# TiNbGe2 (Cmmm): adjusting biaxial strain in the (001) plane to reach a given density

Target: a density of 7.239 g/cm³ for TiNbGe2 (Cmmm), to within 0.006 g/cm³, by varying the biaxial strain in the (001) plane. Calculations were done with PBE in VASP. Only -1.5, -1, -0.5 and 0 % can be used as settings for the runs.

A first calculation at −1 % yields 7.206 g/cm³. Stretching a crystal usually lowers its density, as is well established. With the value too low, the search moves to −1.5 % and obtains 7.243 g/cm³. That falls within the tolerance, which ends the search after two runs. For exactly 7.239 g/cm³, interpolation between the runs suggests about −1.446 %.